Using PBEsol in VASP 6.6.1, I searched for the shear strain between [100] and [001] at which the mean nearest-neighbour distance of TiAl4Ni (Amm2) equals 2.571 Å, within a tolerance of 0.001 Å. Runs are possible only at the following settings: 0, +1.5, +3 and +4.5 %.

The calculation at 0 %, the first of the series, gave 2.579 Å. With the extreme setting of the first run giving too high a result, every remaining candidate lay on a single side of it. Of these, +3 % was tried next, and the calculation returned 2.564 Å. A linear estimate from the last two runs places the target at about +1.6 %. I ran the nearest available setting, +1.5 %, and obtained 2.571 Å. With this result the target is met within the tolerance, after three runs.